The task is to find the biaxial strain in the (001) plane at which the density of CsAs4F13 (I-4) reaches 3.718 g/cm³, within 0.006 g/cm³. PBEsol calculations in the unnamed code provide the answer. We can run calculations only at -3, -2, -1 and 0 %.

Starting at -2 %, the result is 3.758 g/cm³. The current result is too high, and stretching a crystal usually lowers its density. The search therefore tries 0 % next and obtains 3.681 g/cm³.

The linear estimate from the last two runs puts the target near -1.0 %. We run the closest setting, -1 %, and get 3.719 g/cm³. That result meets the tolerance, and the search ends after three runs.